We have 11 crystals of space group I4/mmm and want one with a Young's modulus of 86.76 GPa, give or take 10.00 GPa. The Young's modulus is calculated with PET-OMAD-S, using UPET, for one crystal at a time.

Before starting, it helps to look at what is already known. The mean nearest-neighbour distance of each candidate has been calculated before and is given below.

<table>
<tr><th>candidate</th><th>mean nearest-neighbour distance (Å)</th></tr>
<tr><td>Ta8W</td><td>2.79</td></tr>
<tr><td>SrCu2Si2</td><td>2.56</td></tr>
<tr><td>Ta3W2C5</td><td>2.18</td></tr>
<tr><td>Hf2TaNbC4</td><td>2.24</td></tr>
<tr><td>Ba3In2Cl2O5</td><td>2.44</td></tr>
<tr><td>LuCu2Si2</td><td>2.45</td></tr>
<tr><td>Ti2VCN2</td><td>2.06</td></tr>
<tr><td>K2Na3Cl5</td><td>2.81</td></tr>
<tr><td>HfTi2C3</td><td>2.13</td></tr>
<tr><td>Ti2VC3</td><td>2.08</td></tr>
<tr><td>HfNi2Si2</td><td>2.37</td></tr>
</table>

Earlier results for crystals of space group I4/mmm suggest a trend: a larger mean nearest-neighbour distance usually comes with a lower Young's modulus. The choice of candidates follows this trend.

1. Our first calculation is for K2Na3Cl5, with a result of 29.51 GPa.
2. Too low. We therefore choose Ta8W, with a smaller mean nearest-neighbour distance of 2.79 Å, and obtain 85.78 GPa.

This result agrees with 86.76 GPa within the tolerance, and the search ends with this crystal after two runs.